Search over biaxial strain in the (0001) plane for a target in-plane stress of Mg2Zn2Se3S (P3m1)

Calculations with PBEsol, performed in VASP, were used to establish at which biaxial strain in the (0001) plane the in-plane stress of Mg2Zn2Se3S (P3m1) came to −0.821 GPa within a tolerance of 0.100 GPa. The calculations were restricted to -1, -0.5, +0.5 and +1 %, and no other settings were available.

At −0.5 %, the initial calculation yielded −0.531 GPa. The current value was too high, and because more stretching needs more tensile stress, the search turned to the side this implied. At −1 % the result was −1.078 GPa. Although the settings −1 % and −0.5 % were neighbours whose results enclosed the target of −0.821 GPa, neither result fell within the tolerance. The nearest value, −1.078 GPa, came from −1 %. A linear estimate between the two put the target at about −0.77 %.